Selecting from crystals that contain titanium by maximum zone-centre phonon frequency without LO shift

There are 8 candidates, all of them crystals that contain titanium. We want one with a maximum zone-centre phonon frequency without LO shift of 286 cm⁻¹, accurate to 20 cm⁻¹. The calculations use PBEsol, run in the unnamed plane-wave code.

The table lists the volume per atom of each candidate. These values come from earlier calculations.

```
candidate          volume per atom (Å³)
TiNbSi (P-62m)                    15.53
CaTiO3 (R3c)                      11.22
HfTiSn2O6 (Pmm2)                  13.35
Ti3W5 (Im-3m)                     15.49
TiNbSi2Ge2 (F222)                 14.88
Ti2Ni (I4/mcm)                    14.36
Ba2CaTi3O9 (Cmmm)                 12.12
TiTa2Al9 (Fmmm)                   15.58
```

Among crystals that contain titanium, a larger volume per atom mostly goes with a lower maximum zone-centre phonon frequency without LO shift. This is known from earlier results. It helps us choose the next candidate.

Step 1: calculate CaTiO3. The result is 815 cm⁻¹.

The last result lies above the target. We pick Ti3W5, since its volume per atom of 15.49 Å³ is larger. Its result is 288 cm⁻¹.

The value 288 cm⁻¹ for Ti3W5 lies within the tolerance. So Ti3W5 is the answer, found after two runs.